Which of 10 crystals that contain zirconium has a maximum zone-centre phonon frequency without LO shift of 245.9 cm⁻¹, to within 20.0 cm⁻¹? We calculate the maximum zone-centre phonon frequency without LO shift for one candidate at a time, using PET-OMAD-S in UPET 0.3.1. The table below lists, for each candidate, the volume per atom obtained in earlier calculations.

| candidate | volume per atom (Å³) |
|---|---|
| ZrAlC2 (P4/mmm) | 11.5 |
| Ba2ZrTiO6 (P4mm) | 13.7 |
| ZrSi7Ge4C4 (P3m1) | 14.7 |
| ZrSi4C5 (P3m1) | 11.5 |
| Zr3Hf2C5 (R-3m) | 12.5 |
| Zr3HfC2N2 (Cm) | 12.1 |
| LiZrPt2 (Heusler) | 15.9 |
| ZrHfTi2N4 (R3m) | 10.5 |
| Zr3N (R-3c) | 17.5 |
| ZrSn3Se8 (R-3m) | 26.0 |

For crystals that contain zirconium, earlier results indicate that volume per atom and maximum zone-centre phonon frequency without LO shift mostly run against each other. A larger volume per atom tends to mean a smaller value of maximum zone-centre phonon frequency without LO shift, and we let this steer the search. The first candidate is Zr3HfC2N2, and its maximum zone-centre phonon frequency without LO shift comes out as 636.8 cm⁻¹. This is too high, so we turn to a crystal with a larger volume per atom: Zr3N, whose volume per atom is 17.5 Å³. It gives 516.8 cm⁻¹. We are above the target and therefore move to a larger volume per atom. For ZrSn3Se8, at 26.0 Å³, we find 232.9 cm⁻¹. We have therefore found the crystal we were looking for, after three runs in total.